# Which of the crystals of space group I4mm has the wanted shear modulus

Among 11 crystals of space group I4mm, we look for one with a shear modulus of 55.4 GPa, within 2.0 GPa. Each candidate is calculated in turn with SevenNet-l3i5 in SevenNet 0.13.0.

Earlier calculations give the volume per atom of each candidate:

```
candidate	volume per atom (Å³)
MoSiGe	14.6
TiTaNbN3	10.5
SrSc2HfGe2	23.6
Zr4Ti4Ag3Hg	19.7
WSiGe	14.5
Mn2Ag3Pd3	16.2
Al3NiRu	13.4
Na4Zn4Sb2AsP	22.4
TaNb3Ge4Sn2Sb2	19.1
CaLaAlO4	12.3
HfNb2V2N5	10.5
```

Previous work on crystals of space group I4mm shows that their volumes per atom and shear moduli mostly move in opposite directions, which guides the selection.

The calculation for Mn2Ag3Pd3, the first candidate, gives 35.0 GPa.

Since the value falls short of the target, Al3NiRu follows, with a smaller volume per atom of 13.4 Å³. It yields 41.3 GPa.

Too low. The next candidate should have a smaller volume per atom, so we take HfNb2V2N5 (10.5 Å³). Its result is 84.3 GPa.

A straight line through the last two results puts the target at a volume per atom of about 12.4 Å³. Of the remaining candidates, CaLaAlO4 comes nearest, with 12.3 Å³, and it gives 74.1 GPa.

No crystal meeting the condition was found in four runs. Taken together with the guiding rule, the results narrow the wanted volume per atom to the interval between 12.3 Å³ and 13.4 Å³. The untried candidates all lie outside it, so the search ends. The closest value obtained was 41.3 GPa, for Al3NiRu.